Target: a minimum direct gap of 0.956 eV for InTlTe2 (I4/mcm), within 0.006 eV. Setting varied: biaxial strain in the (100) plane. Method: r2SCAN in GPAW. Only the settings -3, -2, -1 and 0 % can be used here, so any value in between has to be judged from these runs.

A first calculation at 0 % returns 1.004 eV.

Starting from an extreme setting, the first result was too high. Settings on that side are exhausted by definition, so we move inward to -1 %. The result there is 0.954 eV.

This falls inside the tolerance, so no further runs are needed. In total the search took two runs.

Exactly 0.956 eV corresponds, by interpolation between the runs, to about -0.96 %.